Finding a crystal with a wanted volume per atom among crystals of space group C2 that contain carbon

The question was which of 13 crystals of space group C2 that contain carbon has a volume per atom of 7.80 Å³, within 0.20 Å³. The volume per atom had to be calculated with r2SCAN in VASP 6.6.1 for one candidate at a time.

Below is the mean atomic mass of every candidate, which did not need to be calculated:

```
candidate,mean atomic mass (u)
Si5SnC6,27.6
Ta2Nb4CN2,85.9
Si2GeCO8,22.4
TaNb7C4N4,58.5
Ti5NbC2N2,38.4
Si11C,26.7
AuPd5C2,94.1
HfTi4RuC2N4,45.9
SiC,20.0
SiC3,16.0
Li4GeCO6,17.4
SnC3O8,23.6
GeC3O8,19.7
```

In earlier results for crystals of space group C2 that contain carbon, the mean atomic masses and volumes per atom mostly rise together, a higher mean atomic mass going with a larger volume per atom. I used this when choosing among the candidates.

The first calculation, for GeC3O8, gave 8.86 Å³.

Since this exceeds the target, I turned to a crystal with a lower mean atomic mass, namely SiC3 (16.0 u), and obtained 7.67 Å³.

This is the crystal I was looking for, so the search ends here.